At which biaxial strain in the (0001) plane does the mean nearest-neighbour distance of WMoSe3S (P3m1) reach 2.5021 Å, within 0.0010 Å? Answered by PBE+D3(BJ) calculations in GPAW. Settings other than -2, -1, 0, +1 and +2 % cannot be run.

At 0 % the result is 2.4882 Å. The value is too low. Since stretching a crystal usually moves its atoms apart, the next setting is +1 %, which gives 2.4947 Å. By a linear estimate the target lies at about +2.1 %. Next run at +2 %, the nearest setting: 2.5016 Å. This meets the target: +2 %, with 2.5016 Å, after three runs.